## Which biaxial strain in the (110) plane gives ZrN (rock salt) the wanted volume per atom

The goal is the biaxial strain in the (110) plane that brings the volume per atom of ZrN (rock salt) to 12.490 Å³, with a tolerance of 0.040 Å³. The runs use PBEsol in the unnamed plane-wave code. Our setup supports runs at 0, +1.5, +3 and +4.5 % only.

At 0 %, the first calculation yields 11.791 Å³. The value so far is too low. Since stretching a crystal usually gives it more volume, the search moves to +3 %, which gives 12.254 Å³.

A straight line through the last two runs reaches the target at about +4.5 %. The nearest available setting is +4.5 %, which gives 12.507 Å³. The target of 12.490 Å³ is met within the tolerance, so no further run is needed.